**Search for the biaxial strain in the (11-20) plane that gives Si4SnC5 (P3m1) a target maximum zone-centre phonon frequency without LO shift**

The question is at which biaxial strain in the (11-20) plane the maximum zone-centre phonon frequency without LO shift of Si4SnC5 (P3m1) reaches 841 cm⁻¹, within 2 cm⁻¹. Calculations with GFN1-xTB in tblite 0.8.0 answer it. No runs can be made at settings other than 0, +0.5, +1 and +1.5 %.

The first setting is +1.5 %. It yields 829 cm⁻¹. The first run used a setting at one end of the range. Its result was too low. Only settings on one side now remain. The next run uses +1 %. It gives 841 cm⁻¹. With 841 cm⁻¹, the run at +1 % matches the target of 841 cm⁻¹. No further runs are needed.